### Setting the effective hole mass of V2MoO8 (single layer) by adjusting the strain along a shortest lattice vector under uniaxial stress

This search targets an effective hole mass of 5.86 mₑ (within 0.03 mₑ) for V2MoO8 (single layer) by varying the strain along a shortest lattice vector under uniaxial stress. All runs use r2SCAN in VASP 6.6.1. I could only run calculations at -0.5, 0, +0.5 and +1 %, so the answer is restricted to these settings.

My first run, at 0 %, gives 5.67 mₑ. This is too low, and a single run does not show which direction to take, so I run a second calculation at +0.5 %. It gives 5.44 mₑ. A linear estimate from the last two points gives about -0.41 %. I therefore run at -0.5 %, the nearest available setting, and get 5.84 mₑ. This matches the target of 5.86 mₑ within the tolerance, so I stopped the search after three runs.

For completeness, I list every run in the sequence in which it was carried out.

| strain (%) | hole mass (mₑ) |
|---|---|
| 0 | 5.67 |
| 0.5 | 5.44 |
| -0.5 | 5.84 |